### Choosing among crystals that contain lithium by their formation energies

Among 11 crystals that contain lithium, we look for one with a formation energy within 0.09 eV/atom of -1.32 eV/atom. Calculations with rSCAN in VASP 6.6.1 are run for one candidate at a time.

From earlier calculations we know the mean nearest-neighbour distance of each candidate. These values are collected below.

| candidate | mean nearest-neighbour distance (Å) |
|---|---|
| LiTaNbAgO6 (R3) | 1.985 |
| LiRePb2O6 (Fm-3m) | 2.087 |
| LiBiO3 (R-3) | 2.097 |
| Li2NbVO6 (Fm-3m) | 2.036 |
| LiLaAg2 (P4/mmm) | 3.125 |
| LiAl2Pd (Heusler) | 2.624 |
| LiGaSe2 (I-42d) | 2.446 |
| LiAlAg2 (Heusler) | 2.722 |
| Li2AlFeO4 (Pmn2_1) | 1.828 |
| LiSbTe2 (R-3m) | 3.054 |
| Li2Ga (P-62m) | 2.690 |

The choice is guided by earlier results for crystals that contain lithium, in which a larger mean nearest-neighbour distance mostly comes with a higher formation energy. The first candidate is LiAlAg2, with a formation energy of -0.23 eV/atom. Since the value is too high, we choose LiBiO3, whose mean nearest-neighbour distance is smaller, at 2.097 Å. Its result is -1.35 eV/atom. The search is therefore complete after two runs, and this crystal is the answer.